The mean nearest-neighbour distance of GaSb (wurtzite) is to be brought to 2.6437 Å, with a tolerance of 0.0008 Å, by varying the strain along [0001] under uniaxial stress. All values are obtained from MACE-MPA-0+D3(BJ) calculations in MACE 0.3.16. The settings at which a calculation may be performed are restricted to -1.5, -1, -0.5 and 0 %.

A starting value of 2.6491 Å is obtained at 0 %. It is known that stretching a crystal usually moves its atoms apart. With the current value too high, the setting is therefore moved to −1 %, and 2.6380 Å is obtained. From a linear estimate based on the last two results, the target should be reached near −0.49 %. The run is therefore made at −0.5 %, the closest setting available, and 2.6438 Å is obtained. The target of 2.6437 Å is thus met within the tolerance, and the search is complete after three runs.